The target is a strain normal to the plane of 1.583 % for Mg3GeO4 (Cm), within 0.100 %, and the variable to adjust is the biaxial strain in the (010) plane. Each run was a calculation with rev-vdW-DF2 in VASP. Only a fixed set of settings was available for the calculations, namely -3, -1.5, +1.5 and +3 %, so the answer has to be one of these.

The search began with a run at -1.5 %, giving 0.782 %. It is known that a crystal that is stretched in a plane usually gets thinner across it. As the result up to this point was too low, this pointed towards -3 %, which gave 1.653 %. This is within the tolerance, so the search ended here. Interpolation between the runs places exactly 1.583 % at about -2.88 %.